Search among crystals that contain barium for a crystal with a prescribed elastic constant C44

Among 10 crystals that contain barium, one with an elastic constant C44 of 93.27 GPa, within 2.00 GPa, was sought. The elastic constant C44 was calculated for one candidate at a time with UPET at the PET-OMat-S level.

For each candidate, the mean nearest-neighbour distance was determined in earlier calculations. These values are listed in the following table.

| candidate | mean nearest-neighbour distance (Å) |
|---|---|
| BaGa4Au3 (P4/mmm) | 2.77 |
| Ba3Sn2O7 (I4/mmm) | 2.26 |
| BaPbO3 (cubic perovskite) | 2.36 |
| BaZn2Ni (R3m) | 2.68 |
| BaGa4Cu3 (P4/mmm) | 2.67 |
| Ba2HfMnO6 (P4/mmm) | 2.18 |
| BaFe2AsP (I4mm) | 2.46 |
| Ba2Pd4Bi3P (P4mm) | 2.84 |
| BaSrGe (half-Heusler) | 3.42 |
| BaGa4Ag3 (P4/mmm) | 2.82 |

In earlier results for crystals that contain barium, candidates with a larger mean nearest-neighbour distance mostly showed a lower elastic constant C44. The search is directed accordingly.

For Ba2Pd4Bi3P, calculated first, the result was 22.12 GPa. Since the last result was too low, a candidate with a smaller mean nearest-neighbour distance was taken. For Ba3Sn2O7 (2.26 Å), 51.49 GPa was obtained. A result below the target was obtained, so Ba2HfMnO6 was selected, having a smaller mean nearest-neighbour distance of 2.18 Å. The calculation gave 93.50 GPa. The target of 93.27 GPa is thus met within the tolerance, and the search is concluded after three runs.